Goal: an elastic constant C44 of 19.6 GPa, within 3.0 GPa, among 11 crystals of space group P4/mmm that contain lead. The elastic constant C44 comes from MACE-MPA-0 calculations in MACE, one candidate at a time. Earlier calculations provide the volume per atom for all candidates, listed here.

```
candidate,volume per atom (Å³)
Li2SnPb,21.845
Ba2Hf3PbO9,14.709
ZrPbSeO2,19.756
Ba2RuPbO6,15.203
Mg4PbBi2P2,28.674
Ti2SnPbO6,12.424
HfRuPb2O6,13.685
Ba2GePbO6,14.482
NaPbO2,14.144
Ti2GePbO6,12.192
BaNb2PbO6,14.162
```

Earlier results for crystals of space group P4/mmm that contain lead show that those with a larger volume per atom mostly have a lower elastic constant C44. This guides the choice of the next candidate.

Starting with Mg4PbBi2P2, the elastic constant C44 is 8.4 GPa.

The result is below the target. I turn to a crystal with a smaller volume per atom, ZrPbSeO2 (19.756 Å³), which gives 19.8 GPa.

The search is complete after two runs, since this crystal is the one that was looked for.